## Crystals that contain scandium: looking for a chosen volume per atom

Using r2SCAN in VASP 6.6.1, we go through 14 crystals that contain scandium one by one, looking for a volume per atom of 14.9 Å³ within 0.5 Å³. We already have the mean atomic mass for all candidates, as listed below.

\begin{tabular}{lr}
\hline
candidate & mean atomic mass (u) \\
\hline
YScBi2O6 (P3m1) & 65 \\
Y3Sc3FeP2 (Amm2) & 58 \\
LaSc2AlO6 (Pmn2\_1) & 35 \\
Y2Sc2AlInAs6 (P2/m) & 72 \\
ScAu2 (I4/mmm) & 146 \\
ScNi2Sn (Heusler) & 70 \\
Sc2Ni2Sn (P4/mbm) & 65 \\
ScMn2AlC (P4/mmm) & 39 \\
Sc2AlGaSe6 (Cm) & 66 \\
Sc2SnSe4 (I-4m2) & 75 \\
Sc6TaNbO14 (C2) & 35 \\
Sc6Al3InN10 (Amm2) & 30 \\
Sc3AlN (Pm-3m) & 35 \\
YScIn2N4 (C2/m) & 52 \\
\hline
\end{tabular}

Earlier results for crystals that contain scandium show that those with a higher mean atomic mass mostly have a larger volume per atom, which helps choose where to look next.

The first candidate is LaSc2AlO6, and its volume per atom comes out as 12.0 Å³. Below the target. Y3Sc3FeP2 has a higher mean atomic mass, 58 u, and gives 21.1 Å³. A linear estimate based on the last two results gives a mean atomic mass of roughly 42 u. Among those left, ScMn2AlC is closest at 39 u. Its result is 15.0 Å³. This is the crystal we were looking for, so the search stops here.